Screening films that contain arsenic for a given electron affinity

The task is to find, among 10 films that contain arsenic, a crystal with an electron affinity of 4.750 eV, within 0.040 eV. We calculate the electron affinity for one candidate after another, with PBEsol in GPAW. Before starting, it helps to recall the band gap of the candidates, known from earlier calculations:

| candidate | crystal structure | film | band gap (eV) |
|---|---|---|---|
| Al2InAs3(100) | I-4m2 | 4.1 Å | 1.58 |
| GaAs(11-20) | wurtzite | 8.0 Å | 1.38 |
| GaB2As3(110) | Cmc2_1 | 10.7 Å | 0.78 |
| In3SbAsP(100) | Imm2 | 10.9 Å | 0.49 |
| Al4Sb3As(010) | Cm | 10.7 Å | 0.47 |
| Sb4AsPS4(010) | Cm | 7.9 Å | 0.32 |
| AlIn3As2P2(010) | Cm | 10.4 Å | 0.87 |
| AlIn2AsP2(11-20) | P3m1 | 4.1 Å | 1.80 |
| Al3AsPN(11-20) | P3m1 | 7.3 Å | 1.25 |
| InAs(11-20) | wurtzite | 12.9 Å | 0.71 |

Among films that contain arsenic, a larger band gap has mostly gone together with a smaller electron affinity in earlier results. This helps us decide which candidate to try next.

For Al3AsPN(11-20), the first crystal we calculate, the electron affinity is 4.069 eV.

Since the value is too low, the next candidate should have a smaller band gap. We take Sb4AsPS4(010), with 0.32 eV, which gives 4.923 eV.

The last two results give a linear estimate. The target should lie at a band gap of about 0.51 eV. Among those left, In3SbAsP(100) is closest at 0.49 eV. It yields 4.178 eV.

From a linear estimate based on the last two runs, the target should lie at a band gap near 0.36 eV. The closest candidate left is Al4Sb3As(010), with 0.47 eV. Its result is 4.507 eV.

At this point the search has found no crystal that fits. The wanted band gap should lie between 0.32 eV and 0.47 eV, as the results and the guiding rule indicate, and no candidate left to try lies in that range. Across four runs, the closest value was 4.923 eV, for Sb4AsPS4(010).